This search goes through 8 films that contain selenium to find one whose ionisation energy is 5.91 eV, within 0.04 eV. Candidates are run one at a time with PBEsol+D3(BJ) in VASP. Before these calculations, the structures had been relaxed with PBE. We start from the band gap of the candidates, taken from earlier calculations and collected in the table below.

| candidate | crystal structure | film | band gap (eV) |
|---|---|---|---|
| Mg6Te2SeS3(10-10) | P31m | 6.4 Å | 2.599 |
| Hg5Te3Se2(11-20) | R3m | 9.2 Å | 0.628 |
| Zn2SeS(10-10) | P6_3mc | 10.3 Å | 1.517 |
| Ca2TeSe(11-20) | R-3m | 8.7 Å | 1.807 |
| Ga2SeS2(100) | Imm2 | 3.7 Å | 2.432 |
| MgHg2Te2Se(100) | I-4m2 | 4.6 Å | 1.219 |
| Cd2SeS(11-20) | P3m1 | 8.6 Å | 1.641 |
| MgZnSe2(11-20) | P3m1 | 8.3 Å | 2.292 |

For films that contain selenium, earlier results suggest that the ionisation energy is mostly higher when the band gap is larger. The choice of candidates follows this trend.

Our first calculation, for MgHg2Te2Se(100), gives an ionisation energy of 5.47 eV. The result is below the target. We move to a crystal with a larger band gap, Ca2TeSe(11-20) at 1.807 eV, and obtain 4.53 eV. Against the rule of thumb, Ca2TeSe(11-20) takes us further from the target. Clearly other factors matter besides the band gap, so the search continues. Since the value is too low, we pick Mg6Te2SeS3(10-10), whose band gap is larger at 2.599 eV. The calculation gives 5.89 eV. This is the crystal the search was looking for.